### Screening crystals of space group P1 for a target longitudinal speed of sound

Sought is the one among 12 crystals of space group P1 whose longitudinal speed of sound equals 6.872 km/s within 0.200 km/s. Each candidate is calculated in turn with PBEsol using the unnamed plane-wave code.

For each candidate, earlier calculations provide the volume per atom:

```json
[
  {"candidate": "AlGa3In2N6", "volume per atom (Å³)": 12.41},
  {"candidate": "ZnAg2GeTe2Se2", "volume per atom (Å³)": 26.76},
  {"candidate": "Rb2Au2IBr5", "volume per atom (Å³)": 33.50},
  {"candidate": "ZnGa2CdCu2S6", "volume per atom (Å³)": 19.40},
  {"candidate": "Sc7Ga5Ge6O30", "volume per atom (Å³)": 11.98},
  {"candidate": "Al2In4SbAs4P", "volume per atom (Å³)": 26.73},
  {"candidate": "Mg4SiGeSn2N8", "volume per atom (Å³)": 12.54},
  {"candidate": "Y5In3O12", "volume per atom (Å³)": 13.20},
  {"candidate": "Li2AlInSeS3", "volume per atom (Å³)": 21.73},
  {"candidate": "YSc2In2N5", "volume per atom (Å³)": 12.36},
  {"candidate": "Al2Ga3InAs2N4", "volume per atom (Å³)": 14.72},
  {"candidate": "K4Se3S3", "volume per atom (Å³)": 28.15}
]
```

Guiding the choice is a trend seen in earlier results for crystals of space group P1: a larger volume per atom mostly goes with a lower longitudinal speed of sound.

The first candidate is Al2Ga3InAs2N4, with a longitudinal speed of sound of 6.312 km/s. The next candidate, YSc2In2N5, has a smaller volume per atom (12.36 Å³), as the last result was too low. It gives 7.173 km/s. The last two results, joined by a straight line, point to a volume per atom of about 13.19 Å³. Taking Y5In3O12 (13.20 Å³), the closest remaining, gives 6.169 km/s. Since the result is too low, the next candidate has a smaller volume per atom. AlGa3In2N6, with 12.41 Å³, gives 6.860 km/s. The target of 6.872 km/s is met within the tolerance by this crystal, and no further candidates are needed.